### Determination of the biaxial strain in the (100) plane at which Si7Ge9 (Pm) attains a prescribed density

The task is to find the biaxial strain in the (100) plane at which the density of Si7Ge9 (Pm) reaches 3.921 g/cm³, within 0.006 g/cm³. This is answered by calculations with CHGNet 0.3.0 in the chgnet package. A run may be performed at each of the settings -2.4, -1.2, 0, +1.2 and +2.4 %, but at no other setting.

At 0 %, the first calculation yields 3.956 g/cm³. It is known that stretching a crystal usually lowers its density. As the value so far is too high, the next setting lies on the side this indicates, and the run at +1.2 % gives 3.923 g/cm³. This result is acceptable within the tolerance, which ends the search.